The goal is a uniaxial stress of 0.37 GPa for K2SnCl6 (P4/mnc), within 0.05 GPa. We look for the strain along [001] under uniaxial stress that gives it. The runs use r2SCAN in VASP. The catch is that runs exist for -3, -1.5, +1.5 and +3 % and for nothing in between.

First try: +1.5 %. That gives 0.23 GPa.

The value came out too low. What we know is that more stretching needs more tensile stress. So +3 % is the sensible next step. It gives 0.47 GPa.

So no available setting meets the target of 0.37 GPa. The neighbours +1.5 % and +3 % bracket it. Both results miss the tolerance. The nearer one is +3 %, giving 0.47 GPa. A linear estimate puts the target at about +2.4 %.